Among crystals that contain beryllium, one crystal with the wanted formation energy

Among 13 crystals that contain beryllium, the search is for a crystal with a formation energy of -1.4588 eV/atom, allowing 0.1000 eV/atom. Each candidate's formation energy is computed in turn with r2SCAN+D3(BJ) in GPAW. The table below lists the candidates together with their mean nearest-neighbour distance, as obtained in earlier calculations.

\begin{tabular}{lrr}
\hline
candidate & structure & mean nearest-neighbour distance (Å) \\
\hline
BeCl2 & CdI2 type & 2.25 \\
BeBr2 & Ibam & 2.19 \\
BeTe & NiAs type & 2.67 \\
BeBrCl & Ima2 & 2.08 \\
Mg3BeC2 & Pn-3m & 2.24 \\
LiBe2BO3F2 & R32 & 1.57 \\
Be2Si & antifluorite & 2.28 \\
RbBe2BO3F2 & R32 & 1.60 \\
Be4IBr6Cl & Pm & 2.17 \\
Be2Cd2TeSe3 & Pmm2 & 2.38 \\
BeTe & rock salt & 2.66 \\
BeCl2 & Ibam & 2.03 \\
ZnBeS2 & P3m1 & 2.16 \\
\hline
\end{tabular}

In crystals that contain beryllium, as earlier calculations show, a larger mean nearest-neighbour distance mostly coincides with a higher formation energy. The search takes this tendency as its guide.

Calculated first, BeCl2 (Ibam) has a formation energy of -1.6506 eV/atom. The result falls short of the target, and the search turns to a larger mean nearest-neighbour distance. The choice is BeBrCl, at 2.08 Å, which yields -1.4841 eV/atom. This crystal is therefore the one sought, and the search ends here.